We search for the pressure at which the lattice parameter c of CoNiRuSi6 (Imm2) equals 11.342 Å within 0.010 Å, using PBEsol in GPAW. Runs can only be done at 0, 4, 8 and 16 GPa. Nothing in between is available.

Starting at 0 GPa, the calculation returns 11.502 Å.

We know that pressure usually shortens the lattice parameters. With the value so far too high, the next setting to try is 8 GPa. It gives 11.336 Å. That is close enough to the target of 11.342 Å, so the search stops here after two runs.